The task is to set the biaxial strain in the (010) plane so that the volume per atom of Al5GaN6 (Cm) is 10.70 Å³, give or take 0.01 Å³. We use PBE calculations in VASP. Only the following settings are possible for the runs: -1.5, -1, -0.5 and 0 %.

We start at 0 %. The result is 10.82 Å³. The result was too high, so the setting had to change. From physics, stretching a crystal usually gives it more volume. This points to -1 %, which gave 10.67 Å³.

The results at -1 % and 0 % are on either side of the target. We try -0.5 %, which lies between them. This gives 10.74 Å³. Between -1 % and -0.5 % there is no other setting. The target of 10.70 Å³ lies between their results, but neither is within the tolerance. The closest is -1 %, with 10.67 Å³. A linear estimate gives about -0.79 %.